The task is to find, among 11 crystals of two elements, one whose maximum zone-centre phonon frequency without LO shift is 284.68 cm⁻¹ to within 10.00 cm⁻¹. Each candidate is calculated in turn with PBEsol in VASP. The table below lists the volume per atom of each candidate, taken from earlier calculations.

```json
[
  {"candidate": "TaAg3", "structure": "Cu3Au type", "volume per atom (Å³)": 17.145},
  {"candidate": "LaMg", "structure": "CsCl type", "volume per atom (Å³)": 29.841},
  {"candidate": "As2O3", "structure": "P-3m1", "volume per atom (Å³)": 11.440},
  {"candidate": "Al2Mo3", "structure": "P4/mbm", "volume per atom (Å³)": 15.006},
  {"candidate": "ReB2", "structure": "P6_3/mmc", "volume per atom (Å³)": 9.032},
  {"candidate": "Ga2Cu", "structure": "CdI2 type", "volume per atom (Å³)": 14.744},
  {"candidate": "MnN", "structure": "zinc blende", "volume per atom (Å³)": 9.303},
  {"candidate": "AlCu", "structure": "Fd-3m", "volume per atom (Å³)": 13.432},
  {"candidate": "DyMg", "structure": "CsCl type", "volume per atom (Å³)": 26.810},
  {"candidate": "Ti2In", "structure": "P6_3/mmc", "volume per atom (Å³)": 17.878},
  {"candidate": "Cs2O", "structure": "R-3m", "volume per atom (Å³)": 33.805}
]
```

Among crystals of two elements, a larger volume per atom has mostly gone with a lower maximum zone-centre phonon frequency without LO shift in earlier results. This tells us where to look first. Our first calculation is for LaMg, with a result of 204.64 cm⁻¹. Too low. We therefore choose DyMg, with a smaller volume per atom of 26.810 Å³, and obtain 214.44 cm⁻¹. Since we are below the target, we move to a smaller volume per atom. The candidate is Ti2In (17.878 Å³), and it gives 275.24 cm⁻¹. This crystal meets the target of 284.68 cm⁻¹ within the tolerance, so it is the one we were looking for. The search took three runs.